### Finding the biaxial strain in the (001) plane that gives Sc3AlN4 (I4/mmm) a chosen maximum zone-centre phonon frequency without LO shift

We look for the biaxial strain in the (001) plane that brings the maximum zone-centre phonon frequency without LO shift of Sc3AlN4 (I4/mmm) to 596.07 cm⁻¹ within 1.00 cm⁻¹, using PBEsol in VASP 6.6.1. Runs are possible at -0.5, 0, +0.5 and +1 %, and at no other setting.

We start at -0.5 % and obtain 587.36 cm⁻¹.

The run at the extreme setting returns a value below the target. This leaves settings on one side only, and the next candidate there is +0.5 %. It yields 604.72 cm⁻¹.

The linear estimate from the last two runs points to about 0.00 %. We run at 0 %, the closest available setting, and obtain 596.16 cm⁻¹.

The result meets the target 596.07 cm⁻¹ within the tolerance, and we stop here after three runs.